For CaC2 (I4/mmm), the aim was to find the pressure at which the density came to 2.194 g/cm³, to within 0.020 g/cm³. This was done by calculations with PBE, using CP2K. No settings other than 0, 5, 10 and 15 GPa could be used for the runs.

The value obtained in the first run, at 10 GPa, was 2.515 g/cm³. The value obtained so far was too high. Since pressure raises the density, the next run used 0 GPa, which gave 2.187 g/cm³. With this value inside the tolerance, the search was complete after two runs.